I looked for a band gap of 5.9 eV, within 0.2 eV, among 15 crystals that contain oxygen. Each candidate was calculated in turn, using HISS in the unnamed plane-wave code. Before these runs, the structures were relaxed with a different method, HSE06. For guidance I used the mean atomic mass, which is known for all of them:

| candidate | mean atomic mass (u) |
|---|---|
| Ba3MoO6 (C2/m) | 60.4 |
| Ag2SeO4 (Fddd) | 51.2 |
| MgMnW2O8 (P2) | 47.9 |
| BaSrPb2O6 (Imm2) | 73.5 |
| La3LuAl4O12 (Im-3m) | 44.6 |
| MoO2 (fluorite) | 42.6 |
| Ba2GaIn3O8 (P3) | 58.3 |
| CaWO4 (I4_1/a) | 48.0 |
| NiMoO4 (Cmcm) | 36.4 |
| Pb3O4 (Pbam) | 97.9 |
| BeO (P4_2/mnm) | 12.5 |
| Ti3Pb2O8 (C2/m) | 52.8 |
| PbTiO3 (P4mm) | 60.6 |
| Zn2GaNO2 (Cmc2_1) | 41.1 |
| TeO2 (P2_12_12_1) | 53.2 |

I chose by mean atomic mass. In earlier results for crystals that contain oxygen, crystals with a higher mean atomic mass mostly have a smaller band gap. Zn2GaNO2 came first, with a result of 3.4 eV. The value was too low, so the next candidate needed a lower mean atomic mass. BeO has 12.5 u. Its result was 10.4 eV. A linear estimate from the last two results points to a mean atomic mass near 30.9 u. The closest remaining candidate is NiMoO4 (36.4 u). The result was 5.2 eV. The search came up empty after three runs. For a target of 5.9 eV, the results and the search rule say the mean atomic mass should lie between 12.5 u and 36.4 u. No untried candidate does. NiMoO4 was the closest, at 5.2 eV.